How the minimum direct gap of GeC (P6_3mc) depends on biaxial strain in the (0001) plane: status of the search

This part concerns GeC (P6_3mc). Using GFN1-xTB calculations in tblite 0.8.0, I search for the biaxial strain in the (0001) plane at which its minimum direct gap is 2.88 eV, give or take 0.03 eV. I have set up calculations at -2, -1, 0, +1 and +2 % only. Settings between these values are not possible.

I started at 0 %, which gives 3.01 eV. The value is above the target, and with a single point I cannot tell which way to move. I tried -2 % next and got 3.20 eV.

Drawing a straight line through the last two results, I estimate the target at roughly +1.4 %. I ran the closest available setting, +1 %, and got 2.86 eV. This is within the tolerance, so I stopped the search after three runs.

I have collected every run mentioned above in the following table, in the order in which I made them.

```
strain (%)	minimum direct gap (eV)
0	3.01
-2	3.20
1	2.86
```